### The volume per atom that gives V (fcc) a chosen pressure

At what volume per atom does V (fcc) have a pressure of 26 GPa, within 2 GPa? RPBE runs in VASP are used to find out. Runs are possible only at 12.548, 13.689, 14.829 and 15.97 Å³.

Starting at 14.829 Å³ yields -6 GPa.

So far the result is too low, and a smaller volume means a higher pressure. That points to 12.548 Å³, which gives 27 GPa.

This lies within the tolerance. Done in two runs.